Runs with HSE06 in the unnamed code are used to find the biaxial strain in the (10-10) plane that brings the volume per atom of LaCuO2 (R-3m) to 18.41 Å³, within 0.03 Å³. The choice is limited to -1.6, -0.8, 0, +0.8 and +1.6 %, since runs are possible only there.

The first run, at 0 %, gives 18.08 Å³. So far the result is too low, and stretching a crystal usually gives it more volume. The search therefore continues with +1.6 %, giving 18.41 Å³. This meets the target of 18.41 Å³ within the tolerance after two runs.